Density of InAlSb2 (P-4m2) as a function of pressure

Task: find the pressure that brings the density of InAlSb2 (P-4m2) to 5.691 g/cm³ (tolerance 0.030 g/cm³). Method: PBEsol, program: VASP. The set of settings for which results can be obtained is limited to 0, 2, 4 and 8 GPa.

The search begins at 0 GPa, where the value is 5.025 g/cm³. The value so far is too low. Since pressure raises the density, the next run uses 4 GPa. It gives 5.393 g/cm³. Fitting a straight line to the last two runs gives roughly 7.2 GPa. The closest setting is 8 GPa, where the value is 5.693 g/cm³. The deviation from the target 5.691 g/cm³ is within the tolerance. The search ends here.